The mean nearest-neighbour distance of SiSn2C (P3m1) was calculated with VASP at the PBE level for several values of the strain along [0001] under uniaxial stress, until a value of 2.325 Å was reached within 0.001 Å. The search is limited to the values -1.2, 0, +1.2 and +2.4 %, at which calculations can be performed.

A first run at 0 % gave 2.332 Å. The value obtained so far was too high. Since stretching a crystal usually moves its atoms apart, the search moved to −1.2 %, which gave 2.325 Å. This is within the tolerance, and the search was therefore ended.